Task: among 10 crystals of space group Imm2 that contain carbon, find one with a formation energy of 0.46 eV/atom ± 0.08 eV/atom. Candidates are calculated one by one with PBEsol in Quantum ESPRESSO. Values of volume per atom for the candidates are known from earlier calculations and are given in the following table.

\begin{tabular}{lr}
\hline
candidate & volume per atom (Å³) \\
\hline
Ta2W2CN3 & 10.42 \\
Si2Ge2PbC & 20.89 \\
Si2Ge2SnC & 18.99 \\
Cd2MoC2 & 18.04 \\
HfSi2Ge2C & 18.30 \\
Hf2Ti2NbC5 & 11.08 \\
Ti2NbCN2 & 9.91 \\
Cd2WC2 & 18.19 \\
NaLiC2 & 14.97 \\
Sc3CoB2C2 & 11.60 \\
\hline
\end{tabular}

Among crystals of space group Imm2 that contain carbon, earlier results indicate that a larger volume per atom mostly goes with a higher formation energy. The choice of candidates was guided by this.

The first candidate is Ti2NbCN2. Its formation energy comes out as -1.46 eV/atom.

Since the result is too low, HfSi2Ge2C follows, its volume per atom being larger at 18.30 Å³. It gives 0.12 eV/atom.

From a straight line through the latest two points, a volume per atom of about 20.11 Å³ is expected. Si2Ge2PbC (20.89 Å³) is calculated next: 0.44 eV/atom.

The crystal sought is therefore this one. No further candidates were examined.